Searching among crystals that contain magnesium for a chosen effective hole mass

Our question is which of 11 crystals that contain magnesium has an effective hole mass of 0.281 mₑ, allowing a tolerance of 0.030 mₑ. We calculate the effective hole mass with PBEsol+U in VASP, one candidate after another. The geometry of each crystal was taken from a previous relaxation, which used PBEsol as its method. The table below lists the band gap of all candidates, taken from calculations done earlier.

| candidate | band gap (eV) |
|---|---|
| MgAl2Se4 (spinel) | 1.7 |
| MgCd3SeS3 (R3m) | 1.3 |
| MgZnCd2Se4 (I-4) | 1.2 |
| MgZnCd2Te4 (I-4) | 1.3 |
| Mg3Zn2CdSe3S3 (P31m) | 1.9 |
| MgZnCd2Te2Se2 (P1) | 1.1 |
| MgZn2CdS4 (P3m1) | 1.8 |
| MgZnAl4Se8 (F-43m) | 1.7 |
| MgTiO3 (Imma) | 2.5 |
| MgZnHgTe3 (Imm2) | 0.7 |
| MgTi2NiO6 (R3) | 3.3 |

Earlier results for crystals that contain magnesium show that those with a larger band gap mostly have a larger effective hole mass as well, and we can use this to guide our choice.

For MgTi2NiO6, the first candidate, the result is 1.808 mₑ. The result is too high. Following our rule, we turn to MgZnCd2Se4, which has a smaller band gap of 1.2 eV, and obtain 0.273 mₑ. Since this result falls within the tolerance, we have found the crystal that matches 0.281 mₑ, after two runs.